This page tracks a search: what strain along [1-100] under uniaxial stress brings the volume per atom of MgZn8CdO10 (P3m1) to 12.21 Å³, to within 0.01 Å³? The calculations use PBEsol in VASP. We can run the calculations only at -1, 0, +1 and +2 %.

We begin with 0 %, which gives 12.25 Å³.

With the value too high, we turn to -1 %, because stretching a crystal usually gives it more volume. This run gives 12.21 Å³. That hits the target. The search ends at -1 % with 12.21 Å³, after two runs.